At which biaxial strain in the (100) plane does the maximum atomic spin moment of Mn3Pt (P-4m2) reach 2.881 μB, within 0.020 μB? PBEsol calculations in VASP answer this. The entries for this crystal cover 0, +1.5, +3 and +4.5 % and no other settings.

At 0 %, the starting point, the result is 2.582 μB.

A value below the target at the end of the range leaves only one direction open. The run with +1.5 % comes next and gives 2.752 μB.

A straight line through the last two runs reaches the target at about +2.6 %. The nearest available setting, +3 %, gives 2.879 μB.

With 2.879 μB at +3 %, the result is within tolerance, and the search ends after three runs.